Calculations with PET-OMat-S+D3(BJ) in UPET 0.3.1 are used to find which of 10 films with (10-10) faces reaches a surface energy of 0.51 J/m², within 0.05 J/m². We go through the candidates one by one.

Earlier calculations provide a useful starting point. The table lists the mean nearest-neighbour distance of every candidate.

```
candidate	crystal structure	film	mean nearest-neighbour distance (Å)
AlN(10-10)	P6_3/mmc	17.2 Å	1.8928
ZnTe(10-10)	P6_3mc	11.1 Å	2.5859
Mg2Zn3SnSe3S3(10-10)	P31m	6.0 Å	2.3968
InCuO2(10-10)	R-3m	3.8 Å	1.8771
NbGaC2(10-10)	P6_3mc	8.9 Å	1.9585
AlAs(10-10)	wurtzite	10.4 Å	2.4241
LiMgP(10-10)	P-62m	22.7 Å	2.5009
AlInSe3(10-10)	R32	7.8 Å	2.4554
AlGa2In3N6(10-10)	P31m	15.2 Å	1.9639
HfSiC2(10-10)	P6_3mc	5.8 Å	1.9365
```

We can make use of earlier results for films with (10-10) faces. In those, the mean nearest-neighbour distance and the surface energy mostly move in opposite directions, so a larger mean nearest-neighbour distance points to a lower surface energy.

The search opens with NbGaC2(10-10), whose surface energy turns out to be 1.77 J/m². That is too high, so next we pick a crystal with a larger mean nearest-neighbour distance: LiMgP(10-10), at 2.5009 Å. It gives 1.35 J/m². The value is above the target. We therefore choose ZnTe(10-10), which has a larger mean nearest-neighbour distance of 2.5859 Å, and obtain 0.51 J/m². This is within the tolerance of the target, so this crystal is the one we were looking for.